LDA calculations in VASP, one candidate at a time, seek a density of states near the Fermi level of 0.65 states/eV per atom (within 0.04 states/eV per atom) among 14 crystals that contain niobium. Earlier calculations give the following values of mean nearest-neighbour distance for the candidates:

\begin{tabular}{lrr}
\hline
candidate & structure & mean nearest-neighbour distance (Å) \\
\hline
TaNbN2 & Pmm2 & 2.1986 \\
TiNbRu4 & F-43m & 2.6399 \\
Hf2Nb2C3N & R3m & 2.2293 \\
HfNbCN & P-6m2 & 2.1384 \\
NbWTe2Se2 & P3m1 & 2.6131 \\
Lu2ScNb & Pmm2 & 3.0917 \\
NbNiGe & P6\_3mc & 2.4491 \\
ZrNbN2 & P4/mmm & 2.2207 \\
NbVO4 & I-4m2 & 1.9555 \\
BaNaNb2O6 & P4/mmm & 2.1726 \\
Ba2TiNbO6 & P4/mmm & 2.1664 \\
NbSi & Cmmm & 2.5716 \\
TiTaNbC3 & I4mm & 2.1513 \\
Ta3NbC4 & R-3m & 2.2090 \\
\hline
\end{tabular}

Earlier results for crystals that contain niobium show that a larger mean nearest-neighbour distance mostly goes with a higher density of states near the Fermi level. This guides the choice among the candidates. The first candidate is ZrNbN2, with a density of states near the Fermi level of 0.44 states/eV per atom. Too low, hence a larger mean nearest-neighbour distance. NbNiGe, at 2.4491 Å, gives 0.62 states/eV per atom. The result is within the tolerance, and this crystal is the one sought.